### Finding the biaxial strain in the (11-20) plane at which Zn3TeSeS (P3m1) reaches a target volume per atom

We sought the biaxial strain in the (11-20) plane at which the volume per atom of Zn3TeSeS (P3m1) reaches 25.177 Å³, within 0.090 Å³, using PBE calculations in GPAW 26.7.0. Within this study, runs can be made at -3, -1.5, 0, +1.5 and +3 % and at no other setting.

Starting from +1.5 %, we obtain 24.677 Å³. At this stage the result was too low. It is known that stretching a crystal usually gives it more volume, so +3 % was chosen next, giving 25.157 Å³. No further settings were tried, as this value falls within the tolerance. The search thus required two runs.